Task: find the share of N replaced by C that gave ScAl2N3 (Cm) a distance to the site's neighbours of 2.03 Å, to within 0.01 Å. The calculations were done with MACE-MPA-0 in MACE. Only 0, 5.56, 8.33 and 16.67 % were open to calculation, so the answer had to be chosen from among these values.

We began at 0 % and obtained 1.98 Å.

With the first run at the end of the available range and its result too low, every remaining candidate lay on one side. We took 5.56 % next and obtained 2.00 Å.

A straight line through the last two runs reached the target at about 13.9 %. The nearest available setting was 16.67 %, which gave 2.03 Å.

This was within the tolerance of the target, and the search ended after three runs.

Each of the runs above appears in the table below, listed in the order of calculation.

```
share replaced (%)  mean distance to neighbours (Å)
0                                              1.98
5.56                                           2.00
16.67                                          2.03
```